### Screening films that contain zinc for a crystal with a given electron affinity

This section identifies a crystal among 11 films that contain zinc whose electron affinity equals 3.04 eV within 0.08 eV. Each candidate is calculated in turn with HSEsol in the unnamed plane-wave code. A preceding relaxation with PBEsol provides the crystal structures used here.

The following table collects the band gap of each candidate as obtained in earlier calculations.

| candidate | crystal structure | film | band gap (eV) |
|---|---|---|---|
| ScZnAlO4(11-20) | R3m | 8.0 Å | 4.724 |
| BaSrZn2S2O2(010) | Amm2 | 5.8 Å | 3.171 |
| ZnO(100) | – | 11 Å, Zn at the surface | 2.583 |
| Zn3CdO4(100) | – | 11 Å, Cd at the surface | 2.119 |
| MgZn3O4(11-20) | R3m | 8.1 Å | 3.172 |
| Zn5TeSe4(100) | I-4m2 | 4.1 Å | 2.923 |
| Mg3ZnO4(110) | P4/mmm | 6.3 Å | 3.895 |
| Zn5Se2S3(100) | C2 | 17.3 Å | 2.272 |
| Mg2Zn2CdS5(11-20) | R3m | 3.9 Å | 3.591 |
| Zn3Hg2S5(11-20) | R3m | 7.8 Å | 2.404 |
| Mg2Zn3S5(11-20) | R3m | 7.7 Å | 3.901 |

The choice of candidates follows a trend seen in earlier results for films that contain zinc. In these, a larger band gap usually comes with a smaller electron affinity.

For BaSrZn2S2O2(010), the first candidate, the calculation gives 2.31 eV. To bring the value up, we move to ZnO(100), which has a smaller band gap (2.583 eV). Its result is 4.16 eV. A linear estimate from the last two results places the target near a band gap of 2.939 eV. The nearest remaining candidate, Zn5TeSe4(100) with 2.923 eV, yields 2.99 eV. This crystal fulfils the criterion, which concludes the search.